Screening crystals of three elements by Young's modulus

Among 14 crystals of three elements, we look for one with a Young's modulus of 185.24 GPa ± 9.00 GPa. Candidates are calculated one by one with PBEsol in the unnamed plane-wave code.

From earlier calculations, the candidates have the following volumes per atom:

```
candidate  structure  volume per atom (Å³)
Fe2RuSn        F-43m                13.845
Ir3RuO8         Immm                10.451
Ru3WO8          Immm                10.573
ZrHf3N4         Cmmm                11.505
Cd4SO3         Pm-3m                14.639
Ti2PdSi2      P4/mbm                14.481
Al5InP6         P3m1                21.222
Nb5Cr4W       P4/mmm                14.820
Ge2SiN4           Cc                10.715
Al2CuAg         Pmm2                14.747
GaIn2Sb3        Imm2                32.500
AlInS3           R3c                19.250
Si3As3N       P6_3/m                20.128
Ca2MgSe3          Cc                31.369
```

Earlier calculations on crystals of three elements show volumes per atom and Young's moduli mostly moving in opposite directions: a larger volume per atom tends to come with a lower Young's modulus. The search relies on this.

The first calculation, for Cd4SO3, gives a Young's modulus of 122.37 GPa. Since the value falls short of the target, we pick Ir3RuO8, with a smaller volume per atom of 10.451 Å³. Its result is 282.87 GPa. Drawing a straight line through the last two points gives a volume per atom of about 12.999 Å³ for the target. Fe2RuSn, with 13.845 Å³, is the nearest remaining candidate and gives 185.39 GPa. The search ends with Fe2RuSn, which gives 185.39 GPa.